This search finds the pressure for which Nb (bcc) reaches a shortest interatomic distance of 2.839 Å, with a tolerance of 0.002 Å. Runs use PBEsol in the unnamed code. Permitted settings for the runs are -2, -1, 0, 0.9, 2.1, 4.5, 9, 15, 22.5 and 30 GPa. Intermediate values are not available.

Starting at -2 GPa gives 2.844 Å.

The current value is too high, and pressure usually brings the atoms closer together. The search therefore moves to -1 GPa. The result there is 2.838 Å.

This is close enough to 2.839 Å. The search is complete.

By interpolation, the setting for exactly 2.839 Å is about -1.167 GPa.